The search concerns 10 crystals of space group Cm. The aim is to find one with a minimum direct gap of 0.177 eV ± 0.040 eV, calculating the candidates one at a time with WC in GPAW. The crystal structures were relaxed beforehand with PBEsol. Listed below is the mean atomic mass, already available, for each candidate.

| candidate | mean atomic mass (u) |
|---|---|
| Ga5InN6 | 45.62 |
| SiGeSnN4 | 39.35 |
| Al2GaIn2P5 | 50.82 |
| AlGaO3 | 28.94 |
| Al2GaSb2As | 73.69 |
| AlGaSe3 | 66.72 |
| Ge3PbSe4 | 92.62 |
| AlGaS3 | 38.58 |
| AlGaTe3 | 95.90 |
| Si5PbC6 | 34.97 |

The choice is guided by earlier results for crystals of space group Cm. In these, a higher mean atomic mass mostly accompanies a smaller minimum direct gap.

1. Starting with Si5PbC6, the result is 1.035 eV.
2. The value lies above the target. Next comes AlGaSe3, which has a higher mean atomic mass, namely 66.72 u, and gives 0.934 eV.
3. A value above the target calls for a higher mean atomic mass. The choice is Ge3PbSe4, whose mean atomic mass is 92.62 u, and its result is 0.159 eV.

This crystal fulfils the condition. The search ends after three runs.